**Minimum direct gap of CdSiP2 (I-42d) versus biaxial strain in the (001) plane: search for a target value**

The aim is to find the biaxial strain in the (001) plane at which the minimum direct gap of CdSiP2 (I-42d) reaches 1.80 eV, within 0.01 eV. Calculations with RS-DDH in VASP are used. All structures had been relaxed with HSE06 before these calculations. Results can be obtained for -1.5, -0.75, 0, +0.75 and +1.5 %, but not for intermediate or other settings.

We start at 0 % and obtain 1.94 eV. Since the value is too high and one point gives no direction, -0.75 % is tried next, giving 2.01 eV.

The last two runs, joined by a straight line, point to about +1.50 %. The nearest setting, +1.5 %, gives 1.80 eV. With the target of 1.80 eV met within tolerance, no further run is needed. The search took three runs.